**Target band gap among crystals of space group P4mm**

Using LAK in VASP, we look through 14 crystals of space group P4mm one by one for a band gap of 0.43 eV, within 0.08 eV. The crystal structures were relaxed beforehand with rev-vdW-DF2. For every candidate, the mean atomic mass is known in advance and is listed below.

```
candidate   mean atomic mass (u)
ZnGeO2                      42.5
ScInPI                      79.4
ScInPCl                     56.5
Mn2GePbO6                   48.6
LiAlO2                      16.5
Zn4SnTe4Se                  97.0
MgSnO2                      43.8
MgSn3O4                     55.6
LiGaO2                      27.2
MgCdGe2O4                   43.2
CdSn3O4                     66.6
ZnPbS2                      84.2
CuSn3O4                     60.5
Ge4SnTe4Se                  99.9
```

For crystals of space group P4mm, previous results suggest that the band gap is usually smaller when the mean atomic mass is higher. This steers the search. A first calculation, for ZnPbS2, yields a band gap of 0.00 eV. Too low, then, so we look for a lower mean atomic mass and pick CdSn3O4 (66.6 u). The result is 0.44 eV. This crystal is the one sought, which ends the search after two runs.